Among 13 indium vacancies, we seek a crystal whose defect formation energy equals 3.077 eV to within 0.200 eV. Candidates are calculated one after the other with MACE-MPA-0, using MACE 0.3.16. Earlier calculations provide the outward shift of the neighbours for all candidates. These values are collected below.

| candidate | crystal structure | defect | mean outward shift of neighbours (Å) |
|---|---|---|---|
| Al3InAs4 | Amm2 | In vacancy, cell of 31 atoms | -0.36 |
| AlIn2N3 | Cmc2_1 | In vacancy (site 2 of 2), cell of 23 atoms | 0.16 |
| InBiSe3 | – | In vacancy, sheet, cell of 34 atoms | -0.12 |
| Al2In2PN3 | Pm | In vacancy (next to 2 N and 2 P), −2.4% biaxial strain in the (001) plane, cell of 31 atoms | -0.27 |
| Y2ScInN4 | I4/mmm | In vacancy, cell of 31 atoms | 0.13 |
| ScAl2InO6 | R3 | In vacancy, cell of 39 atoms | 0.12 |
| AlIn6As6P | Cm | In vacancy (site 5 of 6), cell of 27 atoms | -0.32 |
| GaInN2 | P-4m2 | In vacancy, cell of 31 atoms | 0.06 |
| InAlSb2 | P-4m2 | In vacancy, cell of 31 atoms | -0.34 |
| GaInSbAs | R3m | In vacancy, cell of 27 atoms | -0.27 |
| In4SbAs2P | Pmm2 | In vacancy (next to 2 As and 2 P), cell of 31 atoms | -0.18 |
| ScInCdO4 | R3m | In vacancy, cell of 27 atoms | 0.32 |
| ScGaIn2N4 | P3m1 | In vacancy (site 1 of 2), cell of 31 atoms | 0.04 |

The selection relies on a trend found earlier for indium vacancies: a larger outward shift of the neighbours mostly accompanies a higher defect formation energy. The search begins with the In vacancy in InAlSb2. Its defect formation energy is 1.355 eV. The result falls short of the target. The next candidate is therefore the In vacancy in In4SbAs2P, whose outward shift of the neighbours is larger at -0.18 Å. Its result is 2.153 eV. A straight line through the last two results places the target at an outward shift of the neighbours of about 0.01 Å. Of the remaining candidates, the In vacancy in ScGaIn2N4 comes nearest (0.04 Å), and it gives 4.351 eV. By a linear estimate, the target corresponds to an outward shift of the neighbours of about -0.09 Å. The candidate nearest to this, the In vacancy in InBiSe3 at -0.12 Å, yields 3.094 eV. Since this crystal matches the target of 3.077 eV, the search concludes with it.